The task is to find the biaxial strain in the (001) plane at which ZrHfO4 (I4_1/a) has a strain normal to the plane of -0.394 %. A deviation of 0.040 % is allowed. Each run is a calculation with MACE-MPA-0, done in MACE 0.3.16. The allowed settings are -1, -0.5, +0.5 and +1 %. We cannot run a calculation at any other setting.

The first run is at -0.5 %. It gives 0.222 %.
The value so far is too high. We know that a crystal that is stretched in a plane usually gets thinner across it. So the next setting is +0.5 %, on the side this points to. It gives -0.216 %.
A linear estimate from the last two runs gives about +0.91 %. The nearest available setting is +1 %. There we get -0.407 %.
This meets the target of -0.394 % within the tolerance. The search took three runs.